CoSi2 (fluorite): finding the share of Si replaced by Ge that gives the wanted density

Question: at which share of Si replaced by Ge does the density of CoSi2 (fluorite) reach 5.0 g/cm³, within 0.1 g/cm³? Calculations with PET-OMat-S in UPET 0.3.1 are used to find out. The available settings are 0, 25, 50, 75 and 100 %, and no others can be run.

Beginning with 50 %, the value comes out at 6.3 g/cm³.

Too high so far, and one run does not show which way to go. A second run at 0 % gives 5.0 g/cm³. Done after two runs. The setting 0 % gives 5.0 g/cm³.